The biaxial strain in the (001) plane that gives BP (zinc blende) a chosen density

The question here is at which biaxial strain in the (001) plane the density of BP (zinc blende) reaches 3.04 g/cm³, within 0.01 g/cm³. It is answered with WC calculations in SIESTA. For this question the available runs cover -3, -1.5, 0, +1.5 and +3 % only.

Starting at 0 %, the calculation gives 2.93 g/cm³. The value so far is too low, and since stretching a crystal usually lowers its density, the next setting to try is -1.5 %, which gives 3.00 g/cm³.

A straight line through the last two runs reaches the target at about -2.4 %. The nearest available setting is -3 %, which gives 3.07 g/cm³. Between the neighbouring settings -3 % and -1.5 % the result passes the target of 3.04 g/cm³, but neither of them lands within the tolerance. The best available is -3 %, which gives 3.07 g/cm³, and a straight line drawn between the two results meets the target at about -2.4 %.

For reference, every run mentioned so far appears below, in the sequence in which it was performed.

\begin{tabular}{lr}
\hline
strain (\%) & density (g/cm³) \\
\hline
0 & 2.93 \\
-1.5 & 3.00 \\
-3 & 3.07 \\
\hline
\end{tabular}